## Finding the right biaxial strain in the (110) plane for a chosen density in Ni3Si (Cu3Au type)

At which biaxial strain in the (110) plane does the density of Ni3Si (Cu3Au type) reach 8.06 g/cm³, to within 0.02 g/cm³? Calculations with r2SCAN in the unnamed plane-wave code can answer that. Runs are possible at -2, -1, 0, +1 and +2 %, and at no other settings.

The first run, at 0 %, gives 8.15 g/cm³. It is well established that stretching a crystal usually lowers its density. Given that the current value is too high, +1 % is the natural next choice, and it yields 8.05 g/cm³. Close enough: the search is complete. For exactly 8.06 g/cm³, interpolation between the runs gives a setting of about +0.90 %.